The aim is to find the biaxial strain in the (001) plane at which the volume per atom of CoWP (Pnma) reaches 12.24 Å³, within 0.01 Å³, using SevenNet-l3i5 calculations in SevenNet 0.13.0. The available settings are -0.5, 0, +0.5 and +1 %, and runs at settings in between are not possible.

A first run at 0 % comes out at 12.29 Å³.

At present the value is too high. Physics tells us that stretching a crystal usually gives it more volume, so -0.5 % comes next. Its result is 12.24 Å³. The search is complete after two runs, since the value meets the tolerance.